I used Stillinger-Weber in LAMMPS to find which of 9 crystals that contain cadmium reaches a longitudinal speed of sound of 4.08 km/s. The tolerance was 0.06 km/s, and each run covered one candidate.

Earlier calculations give the mean nearest-neighbour distance of each candidate. Here they are:

| candidate | structure | mean nearest-neighbour distance (Å) |
|---|---|---|
| Zn3CdTeSe2S | Pmm2 | 2.46 |
| Zn5CdHg2S8 | Pm | 2.38 |
| Cd2SeS | R3m | 2.55 |
| Cd6Te3Se2S | P31m | 2.63 |
| Zn2Cd3HgTe6 | P1 | 2.70 |
| Zn2CdHg2Te5 | Imm2 | 2.72 |
| Cd4Hg2Se3S3 | P3m1 | 2.56 |
| Zn2CdHg2Te5 | Cm | 2.70 |
| ZnCd6Hg3Te8Se2 | C2 | 2.72 |

Earlier results for crystals that contain cadmium show that those with a larger mean nearest-neighbour distance mostly have a lower longitudinal speed of sound. I used that to choose among the candidates.

The search began with ZnCd6Hg3Te8Se2. That gives 3.31 km/s. Too low, so I picked Cd4Hg2Se3S3, whose mean nearest-neighbour distance is smaller at 2.56 Å. Its result is 3.97 km/s. A straight line through the last two points suggests a mean nearest-neighbour distance of about 2.53 Å. So I took Cd2SeS, at 2.55 Å, the closest remaining match. That gives 4.45 km/s. I stopped the search after three runs without a match. We were aiming for 4.08 km/s. The results and the search rule put the wanted mean nearest-neighbour distance between 2.55 Å and 2.56 Å. No candidate left untried has a mean nearest-neighbour distance in that window. The closest was Cd4Hg2Se3S3, with 3.97 km/s.